For Au (fcc), we search for the share of Au replaced by Co at which the transverse speed of sound equals 3.492 km/s within 0.100 km/s. All runs use PBE in the unnamed code. The set of possible settings consists of 0, 25, 50, 75 and 100 % and nothing in between.

The search begins at 75 %, which gives 2.755 km/s. The result lies below the target. To find the direction, we run at 100 %, which yields 3.422 km/s. This matches the target 3.492 km/s within the tolerance, so no further run is needed. The search uses two runs.